Calculations with HSE06 in VASP are used to determine the share of Mg replaced by Be at which the mean nearest-neighbour distance of MgGeP2 (I-42d) equals 2.3218 Å, within a tolerance of 0.0090 Å. Calculations can be carried out only at the following settings: 0, 25, 50, 75 and 100 %.

A first calculation is made at 75 %. The result is 2.2277 Å. This is too low. Since a single run does not show in which direction to proceed, a second run is made at 25 %. It gives 2.3276 Å. This result lies within the tolerance of the target, and the search ends here.